### Finding the share of S replaced by Te that gives CdS (wurtzite) its target entropy at 298 K

This memo tracks a search: for CdS (wurtzite), what share of S replaced by Te brings the entropy at 298 K to 36.66 J/(K·mol of atoms) within 0.60 J/(K·mol of atoms)? Each run uses PBEsol in VASP. The choice is restricted to the settings we can actually run, which are 0, 25, 50, 75 and 100 %.

Starting point: 50 %, which gives 42.65 J/(K·mol of atoms). Too high so far. One run is not enough to know which way to go, so a second one at 100 % follows, giving 47.90 J/(K·mol of atoms). The step took us further from the target, so next is 25 %, on the opposite side. It comes out at 39.73 J/(K·mol of atoms). The last step went the right way but not far enough, so we go further, to 0 %. It gives 36.52 J/(K·mol of atoms). Good enough: it is inside the tolerance band around 36.66 J/(K·mol of atoms), so no further runs are needed.